To find out which biaxial strain in the (010) plane gives Cd2TeS (Cm) a volume per atom of 30.7 Å³, within 0.1 Å³, we carry out a series of r2SCAN calculations in VASP 6.6.1. Calculations are available only at the following settings: 0, +1, +2 and +3 %.

The first run, at 0 %, gives 30.0 Å³. The value so far is too low. Since stretching a crystal usually gives it more volume, the next setting to try is +1 %, which gives 30.3 Å³.

The last two runs, joined by a straight line, suggest about +2.3 %. We therefore try +2 %, the nearest available setting, which gives 30.7 Å³. With that, the target is met within the tolerance, and the search ends.

For reference, all of the runs discussed so far are collected in the following table in the order in which they were made.

```
strain (%)  volume per atom (Å³)
0                           30.0
1                           30.3
2                           30.7
```